Search over biaxial strain in the (010) plane for LaSc3O6 (Imm2). Goal: effective electron mass = 1.66 mₑ within 0.01 mₑ. Runs: PBEsol, VASP. Runs are available only at -1, -0.5, 0, +0.5 and +1 %.

At 0 %: 1.68 mₑ. High by more than the tolerance. Second point at -1 %: 1.63 mₑ. From a linear fit to the last two runs, target near -0.40 %. Closest setting -0.5 % gives 1.66 mₑ. That meets the tolerance. No further runs needed.

Summary of all runs above, oldest first:

\begin{tabular}{lr}
\hline
strain (\%) & electron mass (mₑ) \\
\hline
0 & 1.68 \\
-1 & 1.63 \\
-0.5 & 1.66 \\
\hline
\end{tabular}